The aim is the biaxial strain in the (110) plane that brings the volume per atom of ScN (rock salt) to 11.606 Å³, within 0.020 Å³. Calculations with HSE12 in VASP answer this. Calculations are available only at -0.75, 0, +0.75 and +1.5 %.

Starting at 0 %, the result is 11.337 Å³. +0.75 % is chosen next because the value is too low and stretching a crystal usually gives it more volume. It gives 11.472 Å³. A straight line through the last two runs reaches the target at about +1.49 %. The nearest available setting, +1.5 %, gives 11.609 Å³. This is within tolerance of the target, and the search ends.